Sought is the biaxial strain in the (010) plane at which Ge2Sb2Se5 (Cm) has a band gap of 0.142 eV, within 0.007 eV. Calculations with HSEsol in VASP are used. Relaxation of the crystal structures had been carried out with r2SCAN in advance. The settings available for runs are limited to -0.8, 0, +0.8 and +1.6 %.

The first run, at 0 %, gives 0.198 eV. The value is too high. To find which way to go, a run at +1.6 % is made, giving 0.284 eV. A straight line through the last two runs reaches the target at about -1.04 %. The nearest available setting is -0.8 %, which gives 0.145 eV. This is within the tolerance, and the search ends.